Which of the crystals with the cubic perovskite structure has the wanted refractive index

Among 11 crystals with the cubic perovskite structure, one with a refractive index of 2.9, within 0.1, is wanted. Calculations with PBEsol in Quantum ESPRESSO treat one candidate at a time.

Earlier calculations give the band gap of every candidate. These values are collected in the following table.

```
candidate	band gap (eV)
BaTiO3	1.787
NaMgF3	6.013
CaTiO3	1.887
BaZrO3	3.163
RbCdF3	2.979
KZnF3	3.711
SrTiO3	1.852
LiTaO3	2.336
HfGeO3	1.447
SrZrO3	3.312
NaZnF3	3.175
```

Among crystals with the cubic perovskite structure, a larger band gap has in earlier results mostly gone together with a lower refractive index. The search draws on this tendency.

A first calculation for LiTaO3 gives a refractive index of 2.3. Too low a result points to a crystal with a smaller band gap. The choice is HfGeO3, with 1.447 eV. It yields 2.9. This value is close enough to the target of 2.9. The search among the crystals ends here.